The question is which pressure gives GePb3C2 (Cmc2_1) a lattice parameter a of 3.5585 Å, to within 0.0090 Å. I answered it with PBEsol calculations in CP2K. Runs are only available at 0, 2, 4 and 8 GPa.

I started at 4 GPa and got 3.6319 Å.

Pressure usually shortens the lattice parameters. With the current value too high, that points to 8 GPa, and the run there gives 3.5537 Å.

That is close enough, so the search stops after two runs.

An interpolation between the runs puts exactly 3.5585 Å at about 7.75 GPa.